Which of the crystals with the half-Heusler structure reaches the wanted band gap

The aim here is to find which of 10 crystals with the half-Heusler structure has a band gap of 0.5 eV within 0.1 eV, calculating the band gap with LDA in PySCF 2.15.1 for one candidate at a time. The crystal structures used here had been relaxed beforehand with PBEsol.

The mean atomic mass, already known for each candidate, is listed in the following table.

| candidate | mean atomic mass (u) |
|---|---|
| NbFeSb | 90.2 |
| LiMgAs | 35.4 |
| LiMgN | 15.1 |
| LuNiBi | 147.5 |
| VFeSb | 76.2 |
| PbHF | 75.7 |
| TiNiSi | 44.9 |
| TiNiSn | 75.1 |
| TiNiGe | 59.7 |
| YNiBi | 118.9 |

Earlier results for crystals with the half-Heusler structure show that those with a higher mean atomic mass mostly have a smaller band gap, and this guided the choice of candidates.

For PbHF, the first candidate, the calculated band gap is 0.0 eV.

To raise the value, the search moves to a lower mean atomic mass and takes TiNiSi (44.9 u), which gives 0.8 eV.

A linear estimate based on the last two results suggests a mean atomic mass of about 56.5 u. The nearest remaining candidate is TiNiGe, at 59.7 u, with a result of 0.7 eV.

Being too high, the result leads to TiNiSn, a candidate with a higher mean atomic mass of 75.1 u. Its calculation gives 0.5 eV.

This crystal meets the target within the tolerance and ends the search.